Runs with PBE in Quantum ESPRESSO are used to find the biaxial strain in the (0001) plane at which CaBe2CS (P3m1) reaches an electronic permittivity of 7.222. A deviation of up to 0.006 is accepted. Calculations are available only at 0, +1.2, +2.4 and +3.6 %.

Run 1 is at 0 % and gives 7.275.

The first run used an extreme setting. Its value was too high. Only settings on one side remain. The next run uses +1.2 %. It gives 7.221. The target of 7.222 is reached within the tolerance. The search ends after two runs.